The question is at which strain along [001] under uniaxial stress the transverse strain of Ba3SrNi4O8 (Imm2) comes to −0.252 %, within 0.030 %. It was answered by calculations with PBEsol using GPAW 26.7.0. Runs are restricted to the settings -1, -0.5, +0.5 and +1 %.

The calculation at +1 %, the first of the series, gave −0.306 %.

Because a crystal that is stretched in one direction usually shrinks across it, a value that is too low indicates on which side the next setting should lie. Accordingly, +0.5 % was tried, with a result of −0.161 %. No setting was found to meet the target. Results for +0.5 % and +1 %, which are adjacent among the available settings, enclose −0.252 %, yet both lie outside the tolerance. Linear interpolation places the target near +0.81 %. The closest result, −0.306 %, was obtained for +1 %.